For GeO2 (rutile), the question is which thickness of a film with (100) faces gives a mean nearest-neighbour distance of 1.76 Å, with a tolerance of 0.01 Å. The runs use rigid-ion Morse in LAMMPS. Calculations are available only at 4.4, 8.9, 13.3 and 17.7 Å.

The calculation at 17.7 Å, the first in the series, gives 1.86 Å. At the first setting, which lies at the edge of the range, the value was too high. The search continues on the only side left, with 13.3 Å, and the result is 1.84 Å. That moved toward the target without reaching it. The next run goes further, to 8.9 Å, and gives 1.82 Å. The last step went the right way but not far enough, so the next run is at 4.4 Å, further on. It gives 1.76 Å. Since the value is now within the tolerance, no further runs are needed. The search took four runs in all.

The following table gives every run mentioned above, listed in the order they were made.

```
thickness (Å)  mean nearest-neighbour distance (Å)
17.7                                          1.86
13.3                                          1.84
8.9                                           1.82
4.4                                           1.76
```